# VMnB4 (Pmmm): locating the biaxial strain in the (100) plane that yields a chosen mean nearest-neighbour distance

For VMnB4 (Pmmm), the biaxial strain in the (100) plane is sought at which the mean nearest-neighbour distance equals 1.885 Å to within 0.003 Å. The mean nearest-neighbour distance is calculated with PBE using VASP. The accessible settings are limited to -2.4, -1.2, 0, +1.2 and +2.4 %, and the answer is therefore confined to these values.

A first calculation was made at 0 %. It gave 1.902 Å. The present result is too high, and because stretching a crystal usually moves its atoms apart, the appropriate side of the range is clear. The next run, at -2.4 %, returned 1.867 Å.

A straight line through the last two runs reaches the target at about -1.2 %. The nearest available setting, -1.2 %, gave 1.886 Å. The target is thus met within the tolerance, and the search concludes.